**Solving for the biaxial strain in the (001) plane at which ZrN (rock salt) reaches a target Fermi velocity**

Task: find the biaxial strain in the (001) plane that brings the Fermi velocity of ZrN (rock salt) to 9.58 ×10⁵ m/s. The result may deviate by 0.03 ×10⁵ m/s. We compute with PBE in Quantum ESPRESSO. The available settings are -3, -1.5, 0, +1.5 and +3 %. No others can be used.

The first run is at 0 %. It gives 10.10 ×10⁵ m/s. Too high. A single run cannot show the direction. The next run is at +3 %. It yields 9.60 ×10⁵ m/s. This is within the tolerance. The search ends.